To find a Young's modulus of 260.31 GPa within 10.00 GPa among 15 crystals that contain tungsten, the candidates are calculated one by one with MACE-MPA-0 in MACE.

Earlier calculations give the formation energy of each candidate, listed in the following table.

| candidate | formation energy (eV/atom) |
|---|---|
| W2MoSi6 (C2/m) | −0.414 |
| NbW2CN2 (Pm) | −0.296 |
| WMoB2 (I-4m2) | −0.448 |
| W2Mo5 (C2/m) | −0.001 |
| AlCo4W (F-43m) | −0.067 |
| TaWMo2P4 (Pmm2) | −0.629 |
| PdWMoSi3 (Amm2) | −0.189 |
| NbWMo2 (Heusler) | −0.103 |
| Co4WMo (F-43m) | 0.031 |
| NiW3 (Cu3Au type) | 0.144 |
| FeWSi2 (Amm2) | −0.066 |
| WSiGe (Cmmm) | −0.124 |
| Ta3Pt5W2 (P4/mmm) | −0.467 |
| WMoSi4 (Cmmm) | −0.437 |
| CrW3Mo2N6 (C2/m) | −0.314 |

Within crystals that contain tungsten, earlier results link a higher formation energy to a smaller value of Young's modulus in most cases. The candidates are chosen accordingly.

1. The search starts with WMoB2, whose Young's modulus comes out as 535.52 GPa.
2. Because the result is too high, Co4WMo is calculated next. Its formation energy of 0.031 eV/atom is higher, and it yields 265.30 GPa.

The crystal therefore meets the requirement, and no further candidate is examined.